### A search through crystals that contain europium for a wanted value of shear modulus

The task is to find, among 11 crystals that contain europium, one whose shear modulus is 40.85 GPa to within 1.00 GPa. Each candidate is calculated in turn with PET-OMat-S in UPET.

We start from known values. The volume per atom of each candidate has been calculated before, and the table shows the results.

| candidate | structure | volume per atom (Å³) |
|---|---|---|
| EuAl3Ga | I4mm | 20.8 |
| SrEu3O4 | Pm-3m | 16.7 |
| Eu2AlHg | Heusler | 28.6 |
| KEuCu5Pd5 | Cmm2 | 17.4 |
| CaEuAl8 | Cmmm | 21.2 |
| EuCo3Ag2 | P6/mmm | 17.0 |
| SrEuAl8 | Cmmm | 21.8 |
| EuMnSb2 | I4/mmm | 26.5 |
| EuGa2Se2S2 | Pm | 25.4 |
| BaEuSi4 | P-3m1 | 23.1 |
| KEuPt2As2 | P-3m1 | 25.0 |

For crystals that contain europium, earlier results suggest that the shear modulus tends to be lower when the volume per atom is larger. We let this guide the search.

Our first choice is KEuPt2As2, which gives 17.13 GPa.

We are below the target, so we move to KEuCu5Pd5, with a smaller volume per atom of 17.4 Å³. Its result is 42.40 GPa.

Too high. We therefore choose EuAl3Ga, whose volume per atom is larger (20.8 Å³), and find 32.52 GPa.

At this point the search stops without a match. From the results so far and the rule that guided the search, the crystal we want should have a volume per atom between 17.4 Å³ and 20.8 Å³, yet none of the untried candidates falls in that range. The closest result came from KEuCu5Pd5, with 42.40 GPa.